Candidate by candidate, SevenNet-0 calculations in SevenNet 0.13.0 test 14 bismuth-doped crystals for a change in volume per atom within 0.20 % of 2.06 %.

From earlier calculations, the distance to the site's neighbours of each candidate is known. The values are as follows.

```json
[
  {"candidate": "ZrHf2TiO8", "crystal structure": "I-4", "defect": "Bi-doped, cell of 24 atoms", "mean distance to neighbours (Å)": 2.360},
  {"candidate": "Mg2Ge", "crystal structure": "antifluorite", "defect": "Bi-doped, cell of 48 atoms", "mean distance to neighbours (Å)": 2.993},
  {"candidate": "Si2GeSnO8", "crystal structure": "Pm", "defect": "Bi-doped, cell of 48 atoms", "mean distance to neighbours (Å)": 2.152},
  {"candidate": "GaP", "crystal structure": "zinc blende", "defect": "Bi-doped, cell of 32 atoms", "mean distance to neighbours (Å)": 2.676},
  {"candidate": "Si6Ge5Sn", "crystal structure": "Cm", "defect": "Bi-doped, cell of 24 atoms", "mean distance to neighbours (Å)": 2.721},
  {"candidate": "ZrHfO4", "crystal structure": "P-4m2", "defect": "Bi-doped, cell of 24 atoms", "mean distance to neighbours (Å)": 2.268},
  {"candidate": "Re3MoTe4S4", "crystal structure": "R3m", "defect": "Bi-doped, cell of 48 atoms", "mean distance to neighbours (Å)": 2.802},
  {"candidate": "Pt", "crystal structure": "fcc", "defect": "Bi-doped, cell of 27 atoms", "mean distance to neighbours (Å)": 2.919},
  {"candidate": "Ga5As3P2", "crystal structure": "R3m", "defect": "Bi-doped, cell of 40 atoms", "mean distance to neighbours (Å)": 2.693},
  {"candidate": "Ge3Sn3TeSe5", "crystal structure": "P3m1", "defect": "Bi-doped, cell of 36 atoms", "mean distance to neighbours (Å)": 3.121},
  {"candidate": "Si2Ge3Sn", "crystal structure": "P3m1", "defect": "Bi-doped, cell of 24 atoms", "mean distance to neighbours (Å)": 2.710},
  {"candidate": "MgTe", "crystal structure": "zinc blende", "defect": "Bi-doped, cell of 32 atoms", "mean distance to neighbours (Å)": 2.863},
  {"candidate": "Pb3TeSe2", "crystal structure": "P-3m1", "defect": "Bi-doped, −1.5% biaxial strain in the (0001) plane, cell of 24 atoms", "mean distance to neighbours (Å)": 3.217},
  {"candidate": "MoSiC2", "crystal structure": "R3m", "defect": "Bi-doped, cell of 28 atoms", "mean distance to neighbours (Å)": 2.351}
]
```

Earlier data on bismuth-doped crystals suggest that the distance to the site's neighbours and the change in volume per atom move apart: a larger distance to the site's neighbours mostly comes with a smaller change in volume per atom. The choice of candidates follows this.

The search starts with Bi-doped Si2Ge3Sn. Its change in volume per atom is 3.42 %. That is too high, so we pick a crystal with a larger distance to the site's neighbours: Bi-doped Mg2Ge, with 2.993 Å. It gives 1.46 %. On a straight line, the target sits at a distance to the site's neighbours around 2.906 Å. We pick Bi-doped Pt, whose distance to the site's neighbours of 2.919 Å comes closest, and obtain 2.13 %. This is the crystal the search is after, found after three runs.